**Biaxial strain in the (0001) plane as a handle on the band gap of GaAs (wurtzite)**

For GaAs (wurtzite), the task is to tune the biaxial strain in the (0001) plane until the band gap is 0.45 eV to within 0.01 eV. The calculations were done with PBEsol in GPAW 26.7.0. Only -1.5, -0.75, 0, +0.75 and +1.5 % are available as settings for the runs, so intermediate values can't be checked directly.

The first run, at 0 %, gives 0.38 eV.

That's too low, and from one run there's no telling which way to go, so the second run is at +0.75 %. It gives 0.33 eV.

From the last two runs, a linear estimate gives about -1.05 %. The next run is at -0.75 %, the closest setting available, and it gives 0.43 eV.

That was a step in the right direction but too small. At -1.5 %, further on, the result is 0.45 eV.

That's within the tolerance, so the search is done.